The mean nearest-neighbour distance of PtS2 (CdI2 type) as a function of shear strain between [11-20] and [0001]

We searched for the shear strain between [11-20] and [0001] that brought the mean nearest-neighbour distance of PtS2 (CdI2 type) to 2.431 Å, to within 0.001 Å, using rVV10 calculations in VASP 6.6.1. Only a fixed set of settings was available for the simulations: 0, +2.25, +4.5 and +6.75 %.

The first run, at 0 %, gave 2.434 Å. Since the first run, at one end of the settings, had landed too high, the remaining candidates all lay on one side of it. The calculation at +4.5 % followed and returned 2.428 Å. Fitting a straight line to the last two runs gave an estimate of about +2.2 %. The closest available setting was +2.25 %, and it yielded 2.431 Å. That was close enough to 2.431 Å, and the search ended after three runs.